**Looking among crystals of four elements for one with the wanted bulk modulus**

We want to find, among 13 crystals of four elements, one with a bulk modulus of 32.9 GPa, give or take 7.0 GPa. I calculate the bulk modulus with SevenNet-0 in SevenNet 0.13.0 for one candidate after the other. Here is the volume per atom of each candidate, as known from earlier calculations:

```
candidate          volume per atom (Å³)
ThRbCuS3 (Cmcm)                   26.72
Li2AlGaO4 (C2/m)                   8.74
Al4CoNi2Ru (R-3m)                 12.41
MgZn2CdTe4 (Cm)                   32.37
LaCeB4C4 (P4/m)                   11.25
NaLi3Ta4O12 (R32)                 11.25
In2CuPSe2 (I-4m2)                 25.70
Ti2SiGeO8 (C2/m)                   9.78
Ti2TaCo8W (R3m)                   12.33
AlIn5As3N3 (Cm)                   20.75
Zn7HgTe2S6 (P3m1)                 23.27
Ta3Cr2WC6 (P3)                    11.02
GeSnPb6C6 (R3m)                   20.19
```

Earlier results for crystals of four elements show that those with a larger volume per atom mostly have a lower bulk modulus, so I used that to guide the choice.

I started with AlIn5As3N3, which gave 60.6 GPa. The result lies above the target. The next candidate was Zn7HgTe2S6, with a larger volume per atom of 23.27 Å³, and it gave 58.4 GPa. Since the result is above the target, I moved to a larger volume per atom and took In2CuPSe2 (25.70 Å³), which gave 53.0 GPa. That is too high, so the next candidate has a larger volume per atom: ThRbCuS3, with 26.72 Å³. It gave 28.3 GPa. That matches the target of 32.9 GPa within the tolerance, so this is the crystal I was looking for. It took four runs to find it.